### Biaxial strain in the (100) plane as a control on the density of Ti3O5 (C2/m)

We ask at which biaxial strain in the (100) plane the density of Ti3O5 (C2/m) reaches 4.225 g/cm³, within 0.004 g/cm³, and answer with PET-OMat-S calculations in UPET 0.3.1. Runs are available at -1, -0.5, 0, +0.5 and +1 % and at no other setting.

The first run, at 0 %, gives 4.184 g/cm³. With the value too low, the study turns to the side that the physics favours, because stretching a crystal usually lowers its density. It runs -0.5 % and obtains 4.202 g/cm³.

From the last two runs, a linear estimate puts the target at about -1.14 %. The run at -1 %, the nearest available setting, returns 4.223 g/cm³. That meets the target of 4.225 g/cm³ within the tolerance, and the search stops after three runs.